Target: a density of 7.351 g/cm³ for Ni2SiGe (P2_1/m), within 0.020 g/cm³, to be reached by adjusting the biaxial strain in the (001) plane. Runs use PBEsol in VASP 6.6.1. We can run at -2.4, -1.2, 0, +1.2 and +2.4 %, nothing in between.

Starting at 0 %: 7.256 g/cm³.

Next run: -2.4 %, chosen because the value is too low and stretching a crystal usually lowers its density. It gives 7.416 g/cm³.

Following a straight line through the last two runs, about -1.4 % should hit the target. At -1.2 %, the nearest setting available, the result is 7.338 g/cm³.

The search ends with this run, as the result lies within the tolerance.